Which of 10 crystals of four elements has a band gap of 1.7 eV, within 0.1 eV? The band gap is calculated with r2SCAN+rVV10 in VASP, one candidate at a time. The crystal structures used here had been relaxed beforehand with r2SCAN. For each candidate, the mean atomic mass is known in advance. It is listed here.

```
candidate	mean atomic mass (u)
BaSrHf2O6 (P4/mmm)	68
GeBi2Te2S2 (Imm2)	116
BaZrAl2O6 (P4/mmm)	38
Ba2Cu2CS (P-6m2)	74
GeSnSeS (R3m)	76
HfWCN (R3m)	97
ZrHf2TaSi4 (Pmmm)	93
ZrNb2Mo3N6 (P3m1)	54
Sr2ScTaO6 (P4/mmm)	50
Al2B4P5N (C222)	22
```

We can be guided by a trend seen before in crystals of four elements: those with a higher mean atomic mass mostly have a smaller band gap. We start with ZrNb2Mo3N6. The calculation gives 0.0 eV. We are below the target, so we move to BaZrAl2O6, with a lower mean atomic mass of 38 u. Its result is 2.1 eV. The linear estimate from the last two results is a mean atomic mass of about 41 u. We take Sr2ScTaO6, whose mean atomic mass of 50 u is nearest, and obtain 1.7 eV. We have found the crystal we were looking for, which ends the search.